The aim is to identify, among 10 crystals that contain nitrogen, a crystal with a density within 0.400 g/cm³ of 6.097 g/cm³. The density is obtained with PBE in the unnamed code for a single candidate at a time.

The mean atomic mass is already known for each candidate and is listed below:

```
candidate	structure	mean atomic mass (u)
Al3N	Aem2	23.7
ScGa2N3	Cmc2_1	37.7
Si4N	P6/mmm	25.3
Ge2SnN2	P-6m2	58.4
Ta5N	P4/nmm	153.1
Hf4N	I4/mmm	145.6
ZnSn4N	F-43m	92.4
AlBN2	chalcopyrite	16.5
La6N	P4/mmm	121.1
ScAl3N4	P1	22.7
```

Among crystals that contain nitrogen, a higher mean atomic mass has generally gone together with a higher density in earlier results, and the search makes use of this.

The first candidate is ScAl3N4, for which the density comes out as 3.267 g/cm³.

A higher mean atomic mass is called for, as the last value was too low. For Ge2SnN2, with a mean atomic mass of 58.4 u, the calculation gives 4.414 g/cm³.

Drawing a straight line through the last two points, one expects the target at a mean atomic mass of roughly 110.8 u. La6N, with 121.1 u, lies nearest to this and yields 6.264 g/cm³.

This crystal therefore meets the requirement, and the search ends.